Calculations with PBEsol in VASP, one candidate at a time, are used to find which of 11 crystals of space group P4/mmm that contain selenium has a formation energy of -1.3705 eV/atom, within 0.0600 eV/atom. The following table gives the known mean atomic mass of each candidate.

| candidate | mean atomic mass (u) |
|---|---|
| ZrVSe4 | 76.34 |
| CaLi4Se2I2 | 53.29 |
| BaSn2PbSe6 | 105.58 |
| CuSe3 | 75.11 |
| K3BaSe2Br | 70.35 |
| BiSe3 | 111.47 |
| La2Ti2SeO5 | 53.25 |
| Sn2Pb2TeSe3 | 127.04 |
| La2TiAlSe6 | 82.65 |
| Sr2ZrTiSe6 | 78.82 |
| Mg4P2Se | 34.02 |

We can be guided by a trend seen before in crystals of space group P4/mmm that contain selenium: those with a higher mean atomic mass mostly have a higher formation energy. The first candidate is ZrVSe4, and its formation energy comes out as -0.6883 eV/atom. This is too high, so we turn to a crystal with a lower mean atomic mass: CaLi4Se2I2, with 53.29 u. It gives -1.3578 eV/atom. Since this crystal meets the target, the search is finished after two runs.